Finding the biaxial strain in the (0001) plane that gives Ge3N4 (P6_3/m) a chosen minimum direct gap

For Ge3N4 (P6_3/m), we search for the biaxial strain in the (0001) plane that brings the minimum direct gap to 3.984 eV, accepting any result within 0.030 eV. All runs use PBE0@PBE in GPAW. The atomic positions and cell shapes had already been relaxed with PBEsol, not with the method used for these calculations. Runs are available at 0, +0.5, +1 and +1.5 % and at no other settings.

We begin at 0 % and obtain 4.174 eV.

With the first run at a limit of the range and its value too high, the remaining choices all lie on one side. The run at +1 % yields 3.933 eV.

The target is bracketed by the runs at 0 % and +1 %. A run at +0.5 %, in between, gives 4.058 eV.

Since +0.5 % and +1 % are neighbours among the available settings and the target of 3.984 eV lies between their results, there is nothing further to try. Neither result is within the tolerance. The nearer one belongs to +1 %, at 3.933 eV. Interpolating linearly between them, the target would be met at roughly +0.80 %.